# Search among crystals of space group Pmmm for a target mean nearest-neighbour distance

To find which of 12 crystals of space group Pmmm has a mean nearest-neighbour distance of 2.1086 Å within 0.0300 Å, I calculated the candidates one by one with PBE in SIESTA 5.4.2.

I used the already known mean atomic masses of the candidates, collected in the following table.

```
candidate,mean atomic mass (u)
TiAlCoIr,81.50
SrCaTiNbO6,36.45
BaLi10La,28.80
CoNiCuPt,94.06
CoNiIrW,123.42
BaLaAg10,112.91
Hf2VMoSi4,77.03
Al7Co4Pt,51.64
Mg3ZnO4,25.29
BaLaCd10,116.69
Hf2VWSi4,88.01
SrCaTiRuO6,37.26
```

In earlier results for crystals of space group Pmmm, the ones whose mean atomic mass is higher mostly have a mean nearest-neighbour distance that is larger. This trend, which I apply only within crystals of space group Pmmm, guided the choice.

1. The first candidate is BaLaCd10, whose mean nearest-neighbour distance comes out as 3.0158 Å.
2. To bring the result down, I turned to Mg3ZnO4, which has a lower mean atomic mass of 25.29 u. Its result is 2.1374 Å.

That is within the tolerance of the target, and I stopped the search at this crystal.